## Pt2SiGe (Pm): solving for the share of Pt replaced by Pd at a given volume per atom

We want the share of Pt replaced by Pd at which Pt2SiGe (Pm) has a volume per atom of 15.35 Å³, to within 0.02 Å³. The runs use PBEsol in the unnamed code. The available settings are 0, 25, 62.5, 87.5 and 100 %. There are no runs at any other setting.

At 0 %, the result is 15.54 Å³. Too high at an extreme setting means the search can only move one way. The next run uses 62.5 % and returns 15.34 Å³. This lies within the tolerance of the target, and the search is done.